# Searching crystals of space group P4_2/mnm that contain oxygen for a given formation energy

For 11 crystals of space group P4_2/mnm that contain oxygen I look for a formation energy of -1.534 eV/atom, allowing 0.020 eV/atom. The formation energy is calculated in VASP 6.6.1 with PBE+U, one candidate after another.

The volume per atom of each candidate is known from earlier calculations and is listed below.

```
candidate,volume per atom (Å³)
Rb2Na4Ni2O5,16.70
Li2VAgO3,11.64
Na6Mn2O5,16.15
CrIr2O6,10.79
Na6Co2O5,15.20
K2Zn2Fe4O7,14.24
Cs4K2Fe2O5,25.73
Mn2TeO6,11.45
K4Na2Ni2O5,18.09
Mn2SbO6,10.96
Ni2WO6,10.73
```

Earlier results for crystals of space group P4_2/mnm that contain oxygen show that those with a larger volume per atom mostly have a higher formation energy, and I use this to guide the choice.

The first candidate is K4Na2Ni2O5, and its formation energy comes out as -1.315 eV/atom. The value exceeds the target. Next comes Li2VAgO3, with a smaller volume per atom of 11.64 Å³, and it gives -1.713 eV/atom. From the last two results, a straight line points to a volume per atom of about 14.54 Å³. I take K2Zn2Fe4O7, whose volume per atom of 14.24 Å³ is the closest remaining, and get -1.547 eV/atom. This crystal meets the target of -1.534 eV/atom, so the search ends here.